Finding a target mean nearest-neighbour distance among crystals that contain aluminium

Which of 10 crystals that contain aluminium has a mean nearest-neighbour distance of 2.0578 Å, within 0.0200 Å? The mean nearest-neighbour distance was calculated with MACE-MPA-0 in MACE 0.3.16, one candidate at a time. Below are the candidates with their mean atomic mass, a property known in advance.

| candidate | mean atomic mass (u) |
|---|---|
| LaSc4AlN6 (C2/m) | 35.81 |
| Al2Ga3AsP4 (Cm) | 46.20 |
| ScAl4BN6 (P3m1) | 20.64 |
| YScAl2O6 (Imm2) | 28.38 |
| Al2GaAs3 (Cm) | 58.08 |
| Al4CoNi2Pt (P4/mmm) | 59.92 |
| AlFe2BiO6 (R3) | 44.36 |
| Ti4AlInN2 (P-6m2) | 45.16 |
| AlIn3P3N (P3m1) | 59.80 |
| Sc4AlIn2N7 (I4mm) | 38.18 |

Earlier results for crystals that contain aluminium show that those with a higher mean atomic mass mostly have a larger mean nearest-neighbour distance. This guides the choice of the next candidate.

First in line is ScAl4BN6. Its mean nearest-neighbour distance is 1.8363 Å.

Since the value is too low, the next candidate should have a higher mean atomic mass. That is YScAl2O6, at 28.38 u, and it yields 1.9533 Å.

The last two results, joined by a straight line, suggest a mean atomic mass of about 35.29 u. The nearest candidate still available is LaSc4AlN6 at 35.81 u. It gives 2.1649 Å.

The search aimed at 2.0578 Å and ends here without a hit. The results so far, together with the rule used to choose candidates, put the mean atomic mass of the wanted crystal between 28.38 u and 35.81 u. No untried candidate lies in that window. Of the crystals computed, YScAl2O6 came closest, with 1.9533 Å.